Out of 9 crystals of space group P4_2/mnm, the goal is one with a Grüneisen parameter of 0.73, within 0.01. Candidates are calculated one after another with r2SCAN in VASP 6.6.1. Previous calculations have already provided the bulk modulus of all candidates, as shown here:

\begin{tabular}{lr}
\hline
candidate & bulk modulus (GPa) \\
\hline
BeO & 208.61 \\
AlAs & 69.75 \\
GaN & 184.97 \\
Ge & 59.29 \\
InP & 62.87 \\
MgO & 120.74 \\
GaP & 81.75 \\
CdO & 90.76 \\
AlN & 200.27 \\
\hline
\end{tabular}

For crystals of space group P4_2/mnm, previous results suggest that the bulk modulus and the Grüneisen parameter tend to rise together. So a candidate with a higher bulk modulus is likely to have a larger Grüneisen parameter as well.

Starting with Ge, the result is 0.71. That is too low, so the next candidate should have a higher bulk modulus: InP, with 62.87 GPa. It gives 0.57. The result for InP moved away from the target. The bulk modulus is a guide here, not the whole story. We are below the target, so I chose CdO, which has a higher bulk modulus (90.76 GPa). The calculation gives -0.07. With CdO the value went the wrong way, which shows that the bulk modulus is not the only factor. To bring the value up, the next candidate needs a higher bulk modulus. That is AlN, with 200.27 GPa, which gives 0.73. So this crystal is the one, found after four runs.